This section looks for a Young's modulus of 435.54 GPa among 14 crystals that contain carbon, with a tolerance of 10.00 GPa. Calculations use MACE-MPA-0 in MACE and are done one by one.

The volume per atom of each candidate is known from earlier calculations:

| candidate | volume per atom (Å³) |
|---|---|
| HfTiSi8C10 (Cm) | 11.3 |
| SnPb3C4 (P3m1) | 18.3 |
| Si2GeSnC (Cm) | 18.4 |
| HfTaWC3 (Imm2) | 11.3 |
| Mg2Co3Pd3C2 (P-4m2) | 12.3 |
| HfTi6C2N5 (R3m) | 10.1 |
| ZrTaPC (P4/mmm) | 14.5 |
| V8CN (P4/mmm) | 12.5 |
| LaDyRu6BC3 (P-6m2) | 13.1 |
| TiMo3C3N (P3m1) | 10.4 |
| Ti6AlSnC2 (Fm-3m) | 14.7 |
| Ta2VCN2 (Pm) | 10.9 |
| HfTa3Al2C2 (P3m1) | 14.9 |
| Si4SnC (Cm) | 19.8 |

Earlier results for crystals that contain carbon show that those with a larger volume per atom mostly have a lower Young's modulus. This guides the choice.

A first calculation on Ti6AlSnC2 gives 200.45 GPa. This is too low. A crystal with a smaller volume per atom is next: HfTi6C2N5, with 10.1 Å³. It gives 430.85 GPa. This is the crystal sought. The search ends after two runs.